To find the biaxial strain in the (001) plane that brings the volume per atom of CsSnI2Br (P4/mmm) to 45.53 Å³, within a tolerance of 0.10 Å³, a sequence of rev-vdW-DF2 calculations was run with CP2K. It should be kept in mind that the available settings are limited to -1.5, -0.75, 0, +0.75 and +1.5 %.

At 0 %, the initial calculation yields 46.41 Å³. The result so far was too high, and since stretching a crystal usually gives it more volume, the next run used -1.5 %, which gave 45.22 Å³.

Since the results at -1.5 % and 0 % bracket the target, -0.75 %, lying between them, is tried next and yields 45.82 Å³. The target of 45.53 Å³ falls between the results for -1.5 % and -0.75 %, two neighbouring settings, and since neither is within the tolerance, the search concluded without a match. The closest result is that of -0.75 %, at 45.82 Å³, while a straight line between the two points meets the target at about -1.11 %.